### Which of the crystals of space group P2/m has the wanted density of states near the Fermi level?

The task is to find, among 9 crystals of space group P2/m, one with a density of states near the Fermi level of 0.542 states/eV per atom, within 0.020 states/eV per atom. Candidates are calculated one after another with PBE in GPAW.

The following table collects the volume per atom of the candidates, as obtained in earlier calculations.

\begin{tabular}{lr}
\hline
candidate & volume per atom (Å³) \\
\hline
BaLuAl4Ge4 & 22.9 \\
MnFe3 & 11.3 \\
CaLuAl4Ge4 & 21.2 \\
AgAu5 & 18.1 \\
SrLuAl4Ge4 & 22.0 \\
Ti2SiGe & 15.4 \\
HfTi2MoC4 & 10.8 \\
OsMoTe2Se2 & 22.1 \\
TaNbRe2 & 16.3 \\
\hline
\end{tabular}

Among crystals of space group P2/m, a larger volume per atom has mostly gone with a lower density of states near the Fermi level in earlier results. This guides which candidate to try next. Starting with MnFe3, we obtain 1.022 states/eV per atom. Since the result is above the target, the next candidate should have a larger volume per atom. We choose CaLuAl4Ge4 (21.2 Å³), which gives 0.204 states/eV per atom. A linear estimate from the last two results places the target near a volume per atom of 17.1 Å³. The nearest remaining candidate is TaNbRe2 (16.3 Å³), which yields 0.555 states/eV per atom. That is within the tolerance, so the search ends with this crystal.